This search finds the biaxial strain in the (001) plane for which W3MoO12 (P4) reaches a band gap of 0.69 eV, with a tolerance of 0.01 eV. Runs use PBE in SIESTA. All structures had been relaxed with PBEsol before these calculations. Only the following settings are available for runs: -1.5, -1, -0.5 and 0 %.

Starting at 0 % gives 0.58 eV. The opening run at the end of the available range fell short of the target. With one side excluded, -0.5 % is tried next. It gives 0.63 eV. The last two runs, joined by a straight line, meet the target at roughly -1.10 %. The next run is at -1 %: 0.68 eV. The result lies within the tolerance, and no further runs are needed.

For reference, the runs described above are tabulated below in chronological order.

```
strain (%),band gap (eV)
0,0.58
-0.5,0.63
-1,0.68
```